At which biaxial strain in the (001) plane does the band gap of GaHO2 (Pmn2_1) come to 5.275 eV, within 0.030 eV? This is answered by HSE06@PBE calculations carried out in GPAW. All structures had been relaxed with r2SCAN before the values were calculated. Calculations can be carried out only at -1, 0, +1 and +2 %.

At 0 %, a value of 5.088 eV is obtained. This is too low, and the direction is not yet known, so a second run is made at -1 %. It gives 5.287 eV. With this, 5.275 eV is matched within the tolerance after two runs, and the search is closed.